The question here is at which pressure the lattice parameter a of ReWO6 (P4/mmm) reaches 3.766 Å, within 0.003 Å. Calculations with PBE in SIESTA are used to answer it. Calculations are available only at the following settings: 0, 3, 6, 9 and 12 GPa.

We begin at 0 GPa and obtain 3.800 Å. With the result too high, we can rely on a simple physical fact: pressure usually shortens the lattice parameters. The setting that this suggests next is 3 GPa, and it gives 3.785 Å. From a linear estimate based on the last two runs, the target should be reached near 6.8 GPa. The closest setting we can use is 6 GPa, and it yields 3.771 Å. Continuing in the same direction to 9 GPa gives 3.758 Å, as the previous step had not gone far enough. Between 6 GPa and 9 GPa the result passes through 3.766 Å, but no available setting lies close enough to it. The best we can offer is 6 GPa, which gives 3.771 Å. If the results change linearly between the two settings, the target would be met at about 7.2 GPa.